ZrMo2O8 (C2/m): the strain along [001] under uniaxial stress that gives a chosen effective hole mass

Search over strain along [001] under uniaxial stress for ZrMo2O8 (C2/m). Target effective hole mass: 2.449 mₑ within 0.004 mₑ. Each run is a TASK calculation in VASP. Geometry relaxation was done separately, using r2SCAN+D3(BJ). The choice is limited to -1.6, -0.8, 0, +0.8 and +1.6 %. Runs at other settings are not possible.

The search starts at −1.6 %, which gives 2.435 mₑ. An extreme setting was used for the first run. The value it gave was too low. The search can only move one way from there. −0.8 % came next. It gave 2.450 mₑ. This is close enough. The search is complete after two runs. Interpolation between the runs puts exactly 2.449 mₑ at about −0.853 %.